**Which of the films with (11-20) faces has the wanted surface energy**

Search over 12 films with (11-20) faces. Target surface energy: 0.909 J/m² within 0.040 J/m². Each candidate is a separate MACE-MPA-0 calculation in MACE 0.3.16. The following table gives the mean nearest-neighbour distance of each candidate. All values come from earlier calculations.

| candidate | crystal structure | film | mean nearest-neighbour distance (Å) |
|---|---|---|---|
| CdHg2Te2Se(11-20) | P3m1 | 4.6 Å | 2.72 |
| La2SeO2(11-20) | P-3m1 | 6.1 Å | 2.47 |
| GaAlP2(11-20) | P3m1 | 7.8 Å | 2.33 |
| GaCuO2(11-20) | P6_3/mmc | 7.4 Å | 1.88 |
| Ga2SbP(11-20) | P3m1 | 8.1 Å | 2.43 |
| HfWN2(11-20) | P-6m2 | 8.8 Å | 2.11 |
| MoP(11-20) | WC type | 11.4 Å | 2.41 |
| ZnTe(11-20) | wurtzite | 10.9 Å | 2.64 |
| GaIn2As3(11-20) | P3m1 | 6.4 Å | 2.56 |
| AlGaSbAs(11-20) | R3m | 8.3 Å | 2.51 |
| CaAl2Si2(11-20) | P-3m1 | 4.2 Å | 2.60 |
| NiS(11-20) | R3m | 4.7 Å | 2.17 |

Among films with (11-20) faces, a larger mean nearest-neighbour distance mostly goes with a lower surface energy. This is known from earlier results. The search uses it to pick candidates.

First: MoP(11-20). Result: 2.239 J/m².

The result is above the target. CdHg2Te2Se(11-20) has a larger mean nearest-neighbour distance (2.72 Å) and is tried next. It gives 0.097 J/m².

Linear estimate from the last two results: mean nearest-neighbour distance of about 2.60 Å. Nearest remaining candidate: CaAl2Si2(11-20), 2.60 Å. Result: 0.921 J/m².

This is the crystal the search was for. The search ends.